At which biaxial strain in the (001) plane does the in-plane stress of WMoO6 (P4mm) come to -7.53 GPa, within 0.70 GPa? Calculations with MACE-MPA-0 in MACE are used to answer this. Calculations are available only at the following settings: -2, -1, +1 and +2 %.

The first run, at +2 %, gives 7.54 GPa. It is known that more stretching needs more tensile stress. As the value was too high, the search moved to -1 %, and the result was -3.72 GPa. From a straight line through the two latest runs, the target lies at about -2.0 %. The nearest setting available is -2 %. It gives -7.18 GPa. This lies within the tolerance of the target value, and the search ends here.